# Search over biaxial strain in the (010) plane for a chosen mean nearest-neighbour distance of Ga4As3P (Pc)

A mean nearest-neighbour distance of 2.429 Å, within 0.001 Å, is targeted for Ga4As3P (Pc) by varying the biaxial strain in the (010) plane. All runs were made in VASP with PBEsol. Runs can only be performed at the following settings: 0, +1, +2 and +3 %.

The first run, at 0 %, gives 2.401 Å.

The value so far is too low. Since stretching a crystal usually moves its atoms apart, the next run uses +2 %, which gives 2.422 Å.

A straight line through the last two runs reaches the target at about +2.7 %. The nearest available setting is +3 %, which gives 2.430 Å.

The target of 2.429 Å is thus met within tolerance, and the search stops here.

The table below lists every run mentioned above, in the sequence in which the runs were made.

\begin{tabular}{lr}
\hline
strain (\%) & mean nearest-neighbour distance (Å) \\
\hline
0 & 2.401 \\
2 & 2.422 \\
3 & 2.430 \\
\hline
\end{tabular}